We're looking through 10 crystals that contain copper for a Grüneisen parameter of 1.05, with a tolerance of 0.03. The Grüneisen parameter of each candidate is calculated with r2SCAN in VASP as we go.

Here is the bulk modulus for every candidate, taken from earlier calculations:

| candidate | structure | bulk modulus (GPa) |
|---|---|---|
| Al2Cu | antifluorite | 106.65 |
| GaCuSe2 | I-42d | 70.35 |
| Cu2HgSiSe4 | I-42m | 67.11 |
| Cu2HgSiS4 | I-42m | 81.00 |
| GaInCu2Se4 | I-4 | 64.13 |
| InCuSe2 | I-42d | 61.69 |
| Sr2CuO3 | Immm | 107.93 |
| Al2Cu | I4/mcm | 114.21 |
| InCu3 | Cu3Au type | 129.74 |
| Cu3PSe4 | P-43m | 71.00 |

Here is what guides the choice: among crystals that contain copper, a higher bulk modulus mostly goes with a larger Grüneisen parameter, going by earlier results. Starting with GaInCu2Se4, we get a Grüneisen parameter of 1.01. Below the target. Next is Cu2HgSiSe4, whose bulk modulus is higher at 67.11 GPa, giving 1.08. This is the crystal that meets 1.05, and we stop.